The aim is to find, among 8 crystals that contain tin, a crystal whose formation energy is -0.1264 eV/atom within 0.0100 eV/atom. We use N12 in VASP 6.6.1 and calculate one candidate at a time.

For guidance, the table below gives the known mean atomic mass of each candidate.

```
candidate   structure  mean atomic mass (u)
Zr2GeSnO8         I-4                    42
HgSnPbS3         P3m1                   104
Ni3CuSn2       P6/mmm                    80
InNi3Sn2       P6/mmm                    88
ZnSnP2          I-42d                    62
CdCu2SnTe4      I-42m                   109
NiCuPdSn         Pmmm                    87
SnSb             Pmna                   120
```

In earlier results for crystals that contain tin, a higher mean atomic mass usually came with a higher formation energy. The search makes use of this. For ZnSnP2, the first candidate, the formation energy is -0.1972 eV/atom. That falls short. A crystal with a higher mean atomic mass is next, namely Ni3CuSn2 at 80 u, giving -0.1252 eV/atom. Ni3CuSn2 gives -0.1252 eV/atom, which meets the target. We needed two runs.